## Screening films that contain antimony for a target surface energy

We sought, among 16 films that contain antimony, a crystal with a surface energy of 0.284 J/m² to within 0.040 J/m². Candidates were calculated one after another with PET-OMat-S using UPET 0.3.1.

Earlier calculations provide the mean nearest-neighbour distance for all candidates, as summarised below.

| candidate | crystal structure | film | mean nearest-neighbour distance (Å) |
|---|---|---|---|
| Sb3Te2(11-20) | R-3m | 10.5 Å | 2.9710 |
| SrCu2Sb2(100) | P4/nmm | 6.8 Å | 2.7570 |
| NiSb(10-10) | NiAs type | 13.7 Å | 2.5527 |
| GaIn4Sb3As2(11-20) | R3m | 6.8 Å | 2.7034 |
| Sr4BiSb(100) | I4mm | 5.0 Å | 3.3256 |
| Al2SbAs(11-20) | P3m1 | 8.4 Å | 2.5084 |
| Al2GaSb3(11-20) | P3m1 | 8.7 Å | 2.6818 |
| VFeSb(110) | half-Heusler | 10.1 Å | 2.4458 |
| B5SbAs4(11-20) | R3m | 6.9 Å | 2.0604 |
| ScNiSb(110) | half-Heusler | 8.5 Å | 2.5438 |
| Al2GaIn2Sb5(100) | Imm2 | 4.5 Å | 2.6914 |
| OsSbSe(001) | P2_1/c | 5.9 Å | 2.4769 |
| FeSb2(010) | Pnnm | 12.9 Å | 2.5670 |
| Ga3Sb2As(100) | I-4m2 | 10.6 Å | 2.5859 |
| AlSb(110) | zinc blende | 19.6 Å | 2.6874 |
| LaSbTe(100) | P4/nmm | 8.7 Å | 3.0725 |

Earlier results establish a tendency within films that contain antimony: those with a larger mean nearest-neighbour distance mostly have a lower surface energy. The candidates were chosen with this in mind.

1. The calculation for Ga3Sb2As(100), taken first, gives 0.447 J/m².
2. The value lies above the target. The next candidate, GaIn4Sb3As2(11-20), has a larger mean nearest-neighbour distance of 2.7034 Å and gives 0.352 J/m².
3. Linear estimation from the two most recent results points to a mean nearest-neighbour distance of about 2.7875 Å. Among the remaining crystals, SrCu2Sb2(100), with 2.7570 Å, is closest and gave 0.513 J/m².
4. The result for SrCu2Sb2(100) runs counter to the rule of thumb, and the mean nearest-neighbour distance therefore cannot be the only consideration. With the value above the target, the search moved to Sb3Te2(11-20), a crystal with a larger mean nearest-neighbour distance (2.9710 Å), which gives 0.372 J/m².
5. Fitting a straight line to the last two points, the target corresponds to a mean nearest-neighbour distance near 3.1046 Å. LaSbTe(100), at 3.0725 Å, is the nearest candidate left and yields 0.633 J/m².
6. Contrary to the rule of thumb, the result for LaSbTe(100) moved away from the target, indicating that the mean nearest-neighbour distance is not the only factor. Since the result is too high, Sr4BiSb(100), whose mean nearest-neighbour distance is larger at 3.3256 Å, was calculated next, giving 0.288 J/m².

This agrees with the target of 0.284 J/m² within the tolerance, so this crystal is the one sought, identified after six runs.